Pressure needed for a given band gap in Cd4SiSnO8 (P2/m)

At what pressure is the band gap of Cd4SiSnO8 (P2/m) equal to 0.720 eV, within 0.010 eV? PBEsol calculations in VASP 6.6.1 give the answer. The search is limited to 0, 1.5, 3, 4.5 and 6 GPa, as runs at other settings are not possible.

First run: 4.5 GPa, result 0.773 eV. That is too high, and one run does not show which way to go. A second run at 1.5 GPa gives 0.674 eV. A straight line through the two latest runs points to about 2.9 GPa. The run at 3 GPa, closest to it, gives 0.725 eV. This meets the target of 0.720 eV within the tolerance, and the search ends after three runs.

Below are the runs in sequence, as described above.

```json
[
  {"pressure (GPa)": 4.5, "band gap (eV)": 0.773},
  {"pressure (GPa)": 1.5, "band gap (eV)": 0.674},
  {"pressure (GPa)": 3, "band gap (eV)": 0.725}
]
```